# Search among crystals of three elements for a chosen Debye temperature

Question: which of 10 crystals of three elements has a Debye temperature of 181.1 K, within 7.0 K? Method: SevenNet-l3i5 in SevenNet, one candidate per run. The table lists the volume per atom of each candidate, taken from earlier calculations.

<table>
<tr><th>candidate</th><th>structure</th><th>volume per atom (Å³)</th></tr>
<tr><td>ScInO3</td><td>R-3</td><td>12.61</td></tr>
<tr><td>ZnSnO3</td><td>Cm</td><td>13.22</td></tr>
<tr><td>WMoN2</td><td>Pmm2</td><td>10.39</td></tr>
<tr><td>HfNbNi2</td><td>P4/mmm</td><td>15.48</td></tr>
<tr><td>LuYO3</td><td>P2/m</td><td>13.34</td></tr>
<tr><td>Ga2InP3</td><td>P6_3mc</td><td>22.74</td></tr>
<tr><td>Pb5Se4S</td><td>Immm</td><td>29.47</td></tr>
<tr><td>Mo3PbO8</td><td>Immm</td><td>13.11</td></tr>
<tr><td>ZrHf3O8</td><td>P-1</td><td>11.39</td></tr>
<tr><td>Ta3NbIr4</td><td>I4/mmm</td><td>16.18</td></tr>
</table>

For crystals of three elements, the Debye temperature mostly falls as the volume per atom rises. Earlier results show this. The choice of the next candidate follows it.

ScInO3 is calculated first. It gives 495.1 K. Above the target. The search turns to Pb5Se4S, whose volume per atom is 29.47 Å³, a larger value. Its result is 180.1 K. The crystal meets the target. No further candidates are needed.